Using PBEsol+D3(BJ) in GPAW 26.7.0, candidates among 9 crystals of space group P3m1 that contain sulfur are calculated one by one until one has a band gap within 0.050 eV of 0.511 eV. The crystal structures were relaxed beforehand with another method, r2SCAN+D3(BJ). Already available for every candidate is its mean atomic mass:

```
candidate,mean atomic mass (u)
Sn3Se4S2,82
GaIn2SeS3,68
Bi3Sb3Se4S2,114
Sn2SeS3,69
Ga3InS4,57
In4Se3S,91
Al2SeS,41
Ga4Se3S,68
SiSeS,46
```

Guide for the choice: in earlier results for crystals of space group P3m1 that contain sulfur, the band gap is mostly smaller where the mean atomic mass is higher.

Starting with Al2SeS, the result is 1.138 eV. That is too high, so a crystal with a higher mean atomic mass comes next: Sn2SeS3, with a mean atomic mass of 69 u. It gives 0.653 eV. From the last two results, a linear estimate points to a mean atomic mass of about 77 u. Of the remaining crystals, Sn3Se4S2, at 82 u, is nearest. It gives 0.627 eV. Too high. Next is In4Se3S, chosen for its higher mean atomic mass of 91 u, and it gives 0.424 eV. Final answer: not found. The search aimed at 0.511 eV and was guided by a rule which, with the results in hand, puts the required mean atomic mass between 82 u and 91 u. Every untried candidate lies outside this range. Over the four runs, the closest result was 0.424 eV, for In4Se3S.